Target: an electron affinity of 4.23 eV (tolerance 0.02 eV) for InSb (zinc blende), to be reached by adjusting the thickness of a film with (110) faces. Method LDA, code PySCF. Calculations are limited to 4.6, 9.1, 13.7 and 18.2 Å.

The first run, at 13.7 Å, gives 4.09 eV.

Too low. To find the direction, a second run follows at 4.6 Å, giving 3.88 eV.

Since the last step increased the distance to the target, the search turns to 18.2 Å. The result is 4.23 eV.

With 4.23 eV at 18.2 Å, the target is met after three runs.